Finding the pressure that gives AlCuO2 (P6_3/mmc) a chosen mean nearest-neighbour distance

The aim of this experiment is to find the pressure at which AlCuO2 (P6_3/mmc) has a mean nearest-neighbour distance of 1.872 Å, with a tolerance of 0.002 Å. The runs use PBE+D3 in Quantum ESPRESSO. Calculations are available only at the following settings: 0, 5, 10 and 15 GPa.

We begin at 0 GPa, which yields 1.885 Å. Because pressure usually brings the atoms closer together, a result that is too high tells us which side to search next. The protocol takes 5 GPa and obtains 1.871 Å. The result lies close enough to the target of 1.872 Å, and the search stops after two runs.